Search among 12 crystals that contain indium for a maximum zone-centre phonon frequency without LO shift of 645.44 cm⁻¹, tolerance 20.00 cm⁻¹. Each candidate run separately with PET-OMat-S in UPET 0.3.1.

Known from earlier runs: the mean nearest-neighbour distance of each candidate. See the table.

| candidate | structure | mean nearest-neighbour distance (Å) |
|---|---|---|
| Sc5In3N8 | Pmm2 | 2.258 |
| InCuPd2 | P3m1 | 2.687 |
| Al5InAs4P2 | Pmm2 | 2.458 |
| LiLu2ZnIn2 | P-6m2 | 2.907 |
| InAgAsCl | I2_12_12_1 | 2.587 |
| InAlN2 | R3m | 1.966 |
| AlGa2In2P5 | Cm | 2.415 |
| In3Ag5Au4 | P3m1 | 2.876 |
| La2InNiSb4 | P-4m2 | 3.037 |
| In4BSb2P3 | R3m | 2.517 |
| GaInSbN | P4/mmm | 2.581 |
| Sr2InPS6 | Pmm2 | 2.416 |

We pick using a trend seen before in crystals that contain indium. Those with a larger mean nearest-neighbour distance mostly have a lower maximum zone-centre phonon frequency without LO shift. The trend is not assumed beyond crystals that contain indium.

Started with Sr2InPS6. Got 477.91 cm⁻¹. Too low a result points to a smaller mean nearest-neighbour distance, and Sc5In3N8, at 2.258 Å, is calculated next, yielding 581.98 cm⁻¹. Under target, so smaller mean nearest-neighbour distance next. Candidate InAlN2, mean nearest-neighbour distance 1.966 Å. Result: 703.08 cm⁻¹. End of search. Going by the results and the rule used, the mean nearest-neighbour distance we want is between 1.966 Å and 2.258 Å. No candidate left to try is in that window. Nearest so far: InAlN2 (703.08 cm⁻¹).